## Search for a target maximum zone-centre phonon frequency without LO shift among crystals that contain lithium

This entry documents a search among 13 crystals that contain lithium for a maximum zone-centre phonon frequency without LO shift of 406.27 cm⁻¹ (tolerance 20.00 cm⁻¹), evaluating candidates individually with SevenNet-l3i5 in SevenNet. The volume per atom of each candidate is known from earlier calculations and is listed below.

| candidate | structure | volume per atom (Å³) |
|---|---|---|
| BaLiScTeO6 | F-43m | 12.6 |
| Li2Al3AgO6 | C2/m | 9.5 |
| LiTlIr2 | P6_3/mmc | 17.1 |
| Li4Zn2SnPb | R-3m | 17.5 |
| SrLi | CsCl type | 38.3 |
| LiLaHfTiO6 | F-43m | 12.7 |
| LiBiO3 | R-3c | 12.6 |
| Li6AsPO8 | P23 | 10.3 |
| Li2ZnCdF6 | R3 | 11.8 |
| NaLiY2S4 | Cm | 21.7 |
| LiTa2AgO6 | R3 | 11.9 |
| LiLaSn2O6 | I-42m | 13.1 |
| LiInS2 | I4_1/amd | 19.4 |

The choice of candidate is guided by earlier results for crystals that contain lithium: where the volume per atom is larger, the maximum zone-centre phonon frequency without LO shift is mostly lower.

1. The search starts with Li6AsPO8, which gives 967.66 cm⁻¹.
2. The value is above the target. Next comes a crystal with a larger volume per atom: LiInS2, at 19.4 Å³. Its result is 283.76 cm⁻¹.
3. A linear estimate from the last two results places the target near a volume per atom of 17.8 Å³. The closest remaining candidate is Li4Zn2SnPb, at 17.5 Å³, which yields 293.23 cm⁻¹.
4. Since the result is below target, LiLaSn2O6 is chosen for its smaller volume per atom of 13.1 Å³. It gives 733.76 cm⁻¹.
5. A straight line through the last two results puts the target at a volume per atom of about 16.4 Å³. Of the remaining candidates, LiTlIr2 comes nearest (17.1 Å³) and gives 408.43 cm⁻¹.

With this result the target of 406.27 cm⁻¹ is met within the tolerance, and this crystal is therefore the answer.